Among 8 crystals of space group P3m1 that contain carbon I want to find one with a density of 3.4 g/cm³, within 0.1 g/cm³. The density is computed with MACE-MPA-0+D3(BJ) in MACE for one candidate after another. For every candidate the mean atomic mass is known in advance, as the following table shows.

| candidate | mean atomic mass (u) |
|---|---|
| Si2SnC3 | 35.15 |
| InSiCN | 42.23 |
| HfSiC2 | 57.65 |
| Si2PbC3 | 49.90 |
| Si7SnC8 | 25.71 |
| HfTiSi2C4 | 41.32 |
| Si2GeC3 | 27.47 |
| SiC7 | 14.02 |

Earlier results tell me that, for crystals of space group P3m1 that contain carbon, the density mostly follows the mean atomic mass. This guides which candidate I try next.

For Si2SnC3, the first candidate, I find 4.8 g/cm³.

That is too high, so I turn to a crystal with a lower mean atomic mass: Si7SnC8, at 25.71 u. It gives 3.9 g/cm³.

Since the value lies above the target, I choose a crystal with a lower mean atomic mass. This is SiC7 (14.02 u), which gives 3.4 g/cm³.

This is close enough to the target of 3.4 g/cm³, so I stop here with this crystal after three runs.